**Picking one of the crystals that contain tellurium by its elastic constant C13**

The question was which of 11 crystals that contain tellurium had an elastic constant C13 of 17 GPa, within 1 GPa. We calculated the elastic constant C13 one candidate at a time, with rVV10 in the unnamed code. Earlier work had computed the mean nearest-neighbour distance for all candidates. The values follow.

| candidate | structure | mean nearest-neighbour distance (Å) |
|---|---|---|
| TiMoTe4 | P-6m2 | 2.7908 |
| PbBi2Te2S2 | R-3m | 3.0494 |
| NbFeTe2Se2 | P-6m2 | 2.6562 |
| Mo2Te3Se | P3m1 | 2.7045 |
| Ga2TeSe | R3m | 2.5514 |
| MoTeSe | P-6m2 | 2.6703 |
| NbTe2 | P6_3/mmc | 2.8410 |
| GeSb2Te2Se2 | R3m | 2.9337 |
| PbAs2Te2Se2 | R-3m | 2.9182 |
| ZrTe2 | CdI2 type | 2.9368 |
| GaAsP2Te6 | R3 | 2.5977 |

We relied on a trend seen in crystals that contain tellurium. Where the mean nearest-neighbour distance was larger, the elastic constant C13 was mostly higher too. The next candidate was picked on that basis.

The search began with MoTeSe, which gave 15 GPa.

Below the target. A crystal with a larger mean nearest-neighbour distance was needed. We took Mo2Te3Se (2.7045 Å), which gave 14 GPa.

Against the rule of thumb, Mo2Te3Se took us further from the target. Clearly mean nearest-neighbour distance was not the only factor. The search continued. Since the value falls short of the target, TiMoTe4 follows, with a larger mean nearest-neighbour distance (2.7908 Å) and a result of 17 GPa.

This was the one. It met the target of 17 GPa, and the search ended after three runs.